Using SCAN in VASP, we search for the biaxial strain in the (001) plane that brings the band gap of La3Y3TaNbO14 (P1) to 3.52 eV, accepting any result within 0.01 eV. The crystal structures were relaxed beforehand with PBEsol, a different method from the one used for these values. The setup allows runs at -1.6, -0.8, 0, +0.8 and +1.6 % only, and nothing in between.

A first run at 0 % yields 3.58 eV.

That is too high, and one run does not tell us which way to go, so we made a second run at +0.8 %. It gives 3.63 eV.

A linear estimate from the two most recent runs gives about -0.96 %. The nearest available setting is -0.8 %, which yields 3.55 eV.

Taking a straight line through the last two runs, we expect the target near -1.40 %. The run at -1.6 %, the nearest setting available, gives 3.52 eV.

That result falls inside the tolerance, and the search ends after four runs.